# Effective hole mass across crystals of four elements: search for a target value

Which of 14 crystals of four elements has an effective hole mass of 0.52 mₑ, within 0.06 mₑ? The effective hole mass is calculated with r2SCAN in VASP, one candidate at a time. Listed below is the minimum direct gap for each candidate, taken from earlier calculations.

```
candidate           minimum direct gap (eV)
Lu2YAlN4 (R3m)                          1.6
KMg4As2P (P4/mmm)                       1.7
BePb2SeS2 (P3m1)                        1.5
TaNbBi2O8 (P2/c)                        3.8
KLaZr2O6 (Amm2)                         4.0
LaZnPO (P4/nmm)                         0.9
MgSn2Pb3Te6 (C2/m)                      0.8
AlCuMo2O8 (P2)                          0.7
ZrTiPb2O6 (Fm-3m)                       2.9
Zn2SiSnSb4 (I-4)                        0.6
Al3B2As2P3 (R3m)                        0.9
Al2Ga5As4P3 (R3m)                       1.5
ZrSiSn2O6 (Amm2)                        2.4
LuYSi2O7 (C2/c)                         5.4
```

For crystals of four elements, a larger minimum direct gap has mostly gone with a larger effective hole mass in earlier results. The choice is guided by that.

1. First up: KLaZr2O6, with an effective hole mass of 1.42 mₑ.
2. Since the result exceeds the target, ZrSiSn2O6 follows, with a smaller minimum direct gap of 2.4 eV, and yields 0.48 mₑ.

That matches the target of 0.52 mₑ, so this is the crystal the search was looking for. Total: two runs.